The aim here is to find the biaxial strain in the (001) plane at which Ge3SnTeSe3 (Pm) attains a band gap of 0.257 eV, to within 0.020 eV. The answer comes from calculations with rev-vdW-DF2, run in VASP. Calculations are available only at the following settings: -1.2, 0, +1.2 and +2.4 %.

Starting at +1.2 % gives a value of 0.544 eV. This is too high, and a single run does not show which way to go, so a second run is made at 0 %. It gives 0.504 eV. The step helped but fell short, so the setting is pushed on to -1.2 %, giving 0.266 eV. The result falls within the tolerance, which concludes the search.

The following table summarises each of these runs in turn, from the first to the last.

```
strain (%)  band gap (eV)
1.2                 0.544
0                   0.504
-1.2                0.266
```